Among 12 crystals that contain oxygen, a crystal with a mean nearest-neighbour distance of 1.2840 Å (tolerance 0.0200 Å) is sought. Each candidate is calculated separately with r2SCAN+D3(BJ)-ATM in the unnamed code. Known values of mean atomic mass for all candidates:

```json
[
  {"candidate": "Y2InCu3O6", "structure": "C2/m", "mean atomic mass (u)": 48.27},
  {"candidate": "GaCuO2", "structure": "P3m1", "mean atomic mass (u)": 41.32},
  {"candidate": "Sn2O3", "structure": "C2/m", "mean atomic mass (u)": 57.08},
  {"candidate": "H5SeC9ClO", "structure": "P-1", "mean atomic mass (u)": 14.33},
  {"candidate": "WO2", "structure": "P6_3/mmc", "mean atomic mass (u)": 71.95},
  {"candidate": "In2CuSnO6", "structure": "P-6m2", "mean atomic mass (u)": 50.79},
  {"candidate": "InBrO", "structure": "Fddd", "mean atomic mass (u)": 70.24},
  {"candidate": "Sr2ZnCu2S2O2", "structure": "I4/mmm", "mean atomic mass (u)": 51.54},
  {"candidate": "Ti2NbWO8", "structure": "Cm", "mean atomic mass (u)": 41.71},
  {"candidate": "ZnAlNO", "structure": "Pmc2_1", "mean atomic mass (u)": 30.59},
  {"candidate": "LaTaSiGeO8", "structure": "I-4m2", "mean atomic mass (u)": 45.71},
  {"candidate": "Zr2SO3", "structure": "Pmn2_1", "mean atomic mass (u)": 43.75}
]
```

Among crystals that contain oxygen, a higher mean atomic mass has mostly gone with a larger mean nearest-neighbour distance in earlier results. The next candidate is chosen on this basis. The search begins with LaTaSiGeO8, which gives 1.7804 Å. Since the value exceeds the target, the search moves to a lower mean atomic mass. H5SeC9ClO, at 14.33 u, gives 1.2746 Å. The value lies within the tolerance around the target of 1.2840 Å, so this crystal is the one sought.